Which of 15 crystals that contain silicon has an effective electron mass of 0.46 mₑ, within 0.03 mₑ? The effective electron mass is calculated for one candidate at a time, with r2SCAN in the unnamed code. Earlier calculations give the minimum direct gap for each candidate, as shown below.

```
candidate   structure  minimum direct gap (eV)
Si3N4           Fd-3m                      4.1
SnSiO4          P-6m2                      3.6
Zn4SiSnO8       F-43m                      2.1
ZrSiO4         P2_1/c                      3.3
Y2Si2S7          C2/m                      2.3
Si2GeSnO8          C2                      4.2
Sc2Si2O7         C2/m                      5.1
MgCdSi2P4         I-4                      1.7
SiGeSnO6           P1                      3.8
La2Si3N4O3    P-42_1m                      3.6
HfSi2O6          C222                      5.8
Si2GeSnO8        Cmmm                      3.5
ZrSiGeN4           Cm                      0.6
In2SiF6         Fm-3m                      4.1
Si3SnO8         P-4m2                      4.3
```

For crystals that contain silicon, earlier results indicate that a larger minimum direct gap mostly goes with a larger effective electron mass, and the choice of candidates is guided by this.

The search opens with Zn4SiSnO8. Its effective electron mass is 0.27 mₑ. The value is below the target, which points to a larger minimum direct gap. Accordingly, Y2Si2S7 (minimum direct gap 2.3 eV) is calculated and gives 0.44 mₑ. This crystal is therefore the one that was sought, and the search ends here.